## The mean nearest-neighbour distance of crystals of space group P-6m2 and the search for a match

Calculations with PBE+D3, run in CP2K 2026.2, are used here to find which of 11 crystals of space group P-6m2 has a mean nearest-neighbour distance of 2.6055 Å, within a tolerance of 0.0300 Å, testing one candidate at a time. Each candidate comes with a known mean atomic mass, as listed here.

```
candidate  mean atomic mass (u)
In2SeS                    85.17
Ba2Ag2BiP                121.73
Ba2Ag2AsP                 99.38
ZnGeN2                    41.51
GaInTe2                  109.94
Hg3AsP                   141.53
GaS                       50.89
Cs4SnPI3                 118.00
Cu3SbP                    68.67
Al2SeS                    41.25
AlBAs2                    46.91
```

For crystals of space group P-6m2, earlier results suggest a useful rule: where the mean atomic mass is higher, the mean nearest-neighbour distance is mostly larger too. This helps decide which candidate to try. We start with ZnGeN2. Its mean nearest-neighbour distance is 1.9083 Å. Since the value falls short, the search moves to Ba2Ag2AsP, whose mean atomic mass of 99.38 u is higher. It gives 2.9058 Å. Following a straight line through the latest pair of results gives a mean atomic mass of about 81.96 u. At 85.17 u, In2SeS is the closest candidate left, and it gives 2.6095 Å. This result is within the tolerance, and so this crystal is the answer to the search.